This search looks for the share of Os replaced by Fe that gives In3Os (P4_2/mnm) a density of 9.28 g/cm³. The tolerance is 0.09 g/cm³. Each run uses PBEsol in VASP. The search is limited to 0, 25, 50 and 100 %. Runs cannot be made at any other setting.

First run: at 100 %, the value is 8.14 g/cm³. No setting lies past the one used first. That first value was too low. The search can therefore move in one direction only. It moves to 50 %, which gives 9.07 g/cm³.

The last step went the right way. It did not go far enough. The next run is at 0 %. It gives 9.93 g/cm³. The results at 0 % and 50 % bracket the target. So 25 %, which lies between, is tried next. It gives 9.51 g/cm³. No available setting reaches 9.28 g/cm³ within the tolerance. The target lies between the results of 25 % and 50 %, which are neighbours. Of these, 50 % is closer, at 9.07 g/cm³. The line joining the two results meets the target at about 38 %.

The following table gathers every run from the text. Each appears in the order it was made.

\begin{tabular}{lr}
\hline
share replaced (\%) & density (g/cm³) \\
\hline
100 & 8.14 \\
50 & 9.07 \\
0 & 9.93 \\
25 & 9.51 \\
\hline
\end{tabular}